At what biaxial strain in the (0001) plane does the density of Cs2ClF (R-3m) come to 4.12 g/cm³, within 0.01 g/cm³? Calculations with PBEsol in Quantum ESPRESSO will settle this. We should keep in mind that runs can only be made at the following settings: -1.2, 0, +1.2 and +2.4 %.

We begin at 0 % and obtain 4.07 g/cm³. The value so far is too low. Since stretching a crystal usually lowers its density, the next setting should lie on the side this indicates, and so we take −1.2 %, which gives 4.12 g/cm³. With this the target of 4.12 g/cm³ is reached within the tolerance, and the search ends after two runs.